# Finding the biaxial strain in the (001) plane that gives Zr2CrB2 (P4/mbm) a chosen density

The task here is to find the biaxial strain in the (001) plane that brings the density of Zr2CrB2 (P4/mbm) to 6.232 g/cm³, with a tolerance of 0.010 g/cm³. The answer comes from calculations with PET-OMat-S using UPET. Calculations are available only at the following settings: 0, +1, +2 and +3 %.

The search begins at +2 %, where the result is 6.314 g/cm³. The value so far is too high. Since stretching a crystal usually lowers its density, the next setting should lie on the side this indicates, so we try +3 %. It gives 6.229 g/cm³. The search therefore ends after two runs, since the result is within the tolerance.